The search looked for a minimum direct gap of 10.05 eV, within 0.20 eV, among 9 crystals that contain lithium. Each candidate was calculated in turn in GPAW at the rSCAN level. The formation energy of each candidate, known from earlier calculations, was as follows.

| candidate | structure | formation energy (eV/atom) |
|---|---|---|
| LiScF4 | R-3m | -3.80 |
| LiAlSi | half-Heusler | -0.27 |
| LiH | rock salt | -0.47 |
| LiF | rock salt | -3.15 |
| CsLiSe | P4/nmm | -1.35 |
| Li2S | antifluorite | -1.51 |
| LiGaS2 | I-42d | -1.21 |
| RbLiSe | P4/nmm | -1.36 |
| KLiSe | P4/nmm | -1.39 |

The choice of candidates followed earlier results for crystals that contain lithium, in which a higher formation energy mostly came with a smaller minimum direct gap. LiH was calculated first. Its minimum direct gap was 3.52 eV. To raise the value, LiF was calculated next, its formation energy being -3.15 eV/atom and thus lower. The result was 10.06 eV. The search ended here, since this was the crystal that had been sought.